### How the isotropic strain changes the energy above the undeformed crystal of KMgF3 (cubic perovskite)

In this example we search for a value of the isotropic strain. At that value, the energy above the undeformed crystal of KMgF3 (cubic perovskite) should be 4.2 meV/atom, give or take 1.0 meV/atom. We use PBE in the unnamed code for every run. Keep in mind that only a few settings are available. They are -3, -2.4, -1.8, -1.2 and -0.6 %.

The first run is at -0.6 %. It gives 0.9 meV/atom. The current value is too low. Here the physics helps, since the energy rises as the crystal is deformed further. The next setting is therefore -1.2 %. It gives 3.7 meV/atom. The result is close enough to the target of 4.2 meV/atom. We can stop the search now.